# Search over biaxial strain in the (0001) plane for the strain normal to the plane of SiGe4SnN8 (R3m)

The question was at which biaxial strain in the (0001) plane the strain normal to the plane of SiGe4SnN8 (R3m) reached −0.18 %, within 0.03 %. It was answered with revPBE calculations in the unnamed plane-wave code. Runs were available for -1, -0.5, +0.5 and +1 %, and only for these.

The search began at −0.5 %, which gave 0.17 %.

The value so far was too high. Because a crystal that is stretched in a plane usually gets thinner across it, the next run used +0.5 %, which gave −0.17 %. This lay close enough to −0.18 %, and the search was ended after two runs.